The question addressed is which of 14 crystals of space group C2/m has a longitudinal speed of sound of 5.68 km/s, within 0.10 km/s. The longitudinal speed of sound is calculated one candidate at a time with SevenNet-0 in SevenNet 0.13.0. The volume per atom of each candidate, as known from earlier calculations, is listed in the following table.

| candidate | volume per atom (Å³) |
|---|---|
| SnPb2O6 | 13.608 |
| Cu4SiSnO8 | 10.896 |
| Hf4CN3 | 11.886 |
| ZrNbW2C4 | 11.305 |
| WMo3N4 | 10.241 |
| TiTa2Al9 | 15.956 |
| Al5Ni4Cu | 13.251 |
| Y3ScGa2N6 | 12.701 |
| Co2NiRuSi8 | 13.556 |
| Al8Co3 | 13.372 |
| Zr4CN3 | 12.517 |
| Ti5Cr2N7 | 9.413 |
| YSc2Al2N5 | 11.177 |
| Ti4CN3 | 9.724 |

For crystals of space group C2/m, it is known from earlier results that a larger volume per atom mostly goes with a lower longitudinal speed of sound. Candidates are chosen with this in mind. A first calculation was made for Zr4CN3, giving 7.47 km/s. Since the result was too high, SnPb2O6 was chosen next for its larger volume per atom of 13.608 Å³. A value of 3.85 km/s was obtained. A linear estimate from the last two results places the target near a volume per atom of 13.056 Å³. The closest remaining candidate is Al5Ni4Cu, at 13.251 Å³, for which 5.97 km/s was obtained. That is too high, so the next candidate should have a larger volume per atom: Co2NiRuSi8, with a volume per atom of 13.556 Å³. It gives 5.75 km/s. This crystal is therefore taken to be the one sought, and the search is concluded after four runs.